Search for the pressure that sets the lattice parameter a of AlBP2 (P-3m1)

We determine, with PBE+D3(BJ) calculations in GPAW, the pressure that brings the lattice parameter a of AlBP2 (P-3m1) to 3.1941 Å within 0.0030 Å. Calculations are available only at 2, 4, 6 and 8 GPa.

The first run, at 2 GPa, gives 3.2310 Å. Given that pressure usually shortens the lattice parameters and that the present value is too high, the next run uses 6 GPa. Its result is 3.1941 Å. This meets the target of 3.1941 Å within the tolerance, and no further runs are needed.